At which pressure does the volume per atom of GaAlP2 (P3m1) come to 18.278 Å³, within 0.070 Å³? Calculations with PET-OMAD-S+D3(BJ) in UPET answer this. Runs are available only at the following settings: 0, 2, 4 and 8 GPa.

Starting at 4 GPa, the calculation gives 18.949 Å³. So far the result is too high. It is known that pressure lowers the volume per atom, which points the search toward 8 GPa. That run gives 18.276 Å³.

This result is close enough to the target of 18.278 Å³, and the search stops after two runs. To hit 18.278 Å³ exactly, interpolation between the runs gives a setting of about 7.99 GPa.